## AlGa2N3 (P3m1): finding the biaxial strain in the (0001) plane that gives the wanted band gap

Here we look for a biaxial strain in the (0001) plane that brings the band gap of AlGa2N3 (P3m1) to 2.292 eV. The tolerance is 0.020 eV. The runs use PBEsol in FLEUR MaX-R8.1. Only a fixed set of settings can be run: 0, +1, +2 and +3 %.

The first try is at +2 %, and it gives 2.045 eV. We are below the target, but one run gives no direction. The second run, at 0 %, gives 2.283 eV. Good, that is within the tolerance. No more runs are needed.